At what biaxial strain in the (001) plane is the density of AlCuRu2 (Pmn2_1) equal to 9.231 g/cm³, within 0.020 g/cm³? PET-OMAD-S calculations in UPET give the answer. The available settings are 0, +1.5, +3 and +4.5 %, and no others can be run.

First run: 0 %, result 9.359 g/cm³. The value so far is too high. Since stretching a crystal usually lowers its density, the next setting is +3 %. It gives 9.081 g/cm³. A straight line through the two latest runs points to about +1.4 %. The run at +1.5 %, closest to it, gives 9.235 g/cm³. This is within the tolerance of the target, so the search ends.